## The share of Zn replaced by Cd at which Mg3Zn5S8 (Pm) reaches a target Debye temperature

At which share of Zn replaced by Cd does the Debye temperature of Mg3Zn5S8 (Pm) come to 300.1 K? We accept results within 4.0 K. The calculations use PET-OMAD-S+D3(BJ) in UPET 0.3.1. The runs are limited to 20, 60, 80 and 100 %.

The first run is at 60 %. It gives 265.3 K. This is below the target. We cannot yet tell which way to move. A second run at 20 % gives 302.6 K. This is within the tolerance, and the search is finished. By interpolation between the runs, the exact target of 300.1 K lies at about 22.7 %.